The task is to find a crystal among 12 crystals of four elements whose volume per atom is 15.0 Å³. A deviation of 0.8 Å³ is allowed. We calculate one candidate after another with PBE in VASP. The mean atomic mass is already known for each candidate. The table lists it.

\begin{tabular}{lrr}
\hline
candidate & structure & mean atomic mass (u) \\
\hline
In3SbAsP & Cm & 95.35 \\
AlIn3As2P2 & Pmm2 & 72.90 \\
In4SbAs2P & Amm2 & 95.23 \\
Al6Ga2As7P & Cm & 53.55 \\
Na2LiInP2 & P-4m2 & 38.28 \\
InAgSeO & P3m1 & 79.42 \\
La2LuYO6 & Cm & 63.77 \\
LiNb2BiO6 & P4/mmm & 49.77 \\
Zr2Mn12GaSn11 & P-6m2 & 85.28 \\
ZnCd3Te2S2 & Pm & 90.24 \\
Zr2Ta4WC7 & Cm & 83.87 \\
YScAl2O6 & I-42m & 28.38 \\
\hline
\end{tabular}

Earlier data on crystals of four elements help here. In these, the volume per atom is mostly larger where the mean atomic mass is higher. This tells us which candidate to try. We start with Zr2Mn12GaSn11. The result is 17.1 Å³. This is too high. So we pick a crystal with a lower mean atomic mass: InAgSeO, with 79.42 u. It gives 21.5 Å³. Here the rule of thumb does not hold. The result for InAgSeO went the wrong way. The mean atomic mass is not the only thing that counts. We try further candidates. We are above the target. Next is La2LuYO6, with a lower mean atomic mass of 63.77 u. Its result is 14.8 Å³. This is the crystal we were looking for. The search stops here.